Our target is a volume per atom of 12.05 Å³ for ZrHf3O8 (C2/m), within 0.02 Å³. We vary the biaxial strain in the (001) plane and calculate each setting with PET-OMAD-S+D3(BJ) in UPET 0.3.1. We restrict the search to -3, -2, -1 and 0 %, since the setup allows runs at these settings only.

We begin with a run at −2 %, which gives 12.11 Å³.

The last run leaves the value too high. It is known that stretching a crystal usually gives it more volume. Accordingly, the next run takes −3 %, giving 12.01 Å³.

Between −3 % and −2 %, which sit next to each other among the available settings, the result crosses 12.05 Å³ without either run landing within the tolerance. The search reports −3 % as the closest, at 12.01 Å³. Linear interpolation gives about −2.6 %.